The target was a mean nearest-neighbour distance of 2.5974 Å, within 0.0050 Å. The candidates were 10 crystals that contain ruthenium. I calculated one at a time, with MS2 in GPAW. These are the known mean atomic masses of the candidates:

```
candidate   structure  mean atomic mass (u)
TiRu        CsCl type                 74.47
Zr3Ru2WSi3       Amm2                 82.66
Al2NiRu       Heusler                 53.43
Ga2CoRu       Heusler                 74.86
RuSi        CsCl type                 64.58
RuSi2        fluorite                 52.41
TaRu        CsCl type                141.01
TaCu2Ru        P4/mmm                102.28
LiGa2Ru       Heusler                 61.86
PtRu        CsCl type                148.07
```

Among crystals that contain ruthenium, a higher mean atomic mass mostly goes with a larger mean nearest-neighbour distance. That guides the choice here.

The first run was for TaRu. It gave a mean nearest-neighbour distance of 2.7219 Å. The value was too high, so the next candidate needed a lower mean atomic mass. Zr3Ru2WSi3 has 82.66 u. Its result was 2.5751 Å. Drawing a straight line through the last two points gives a mean atomic mass of roughly 91.52 u. TaCu2Ru, at 102.28 u, is the nearest one left. It gave 2.5987 Å. This one fits, so I stopped here.